A lattice parameter a of 5.6200 Å, within 0.0300 Å, was sought for ZnSnP2 (I-42d) by varying the share of P replaced by Sb. All runs were performed with PBEsol in the unnamed plane-wave code. The settings available for the runs are limited to 0, 25, 50, 75 and 100 %.

Initially, a value of 5.9541 Å was obtained at 50 %.

As the value was too high and the direction of change was not yet known, a second run was made at 0 %. It gave 5.6216 Å.

The target is thus reached at 0 %, with 5.6216 Å.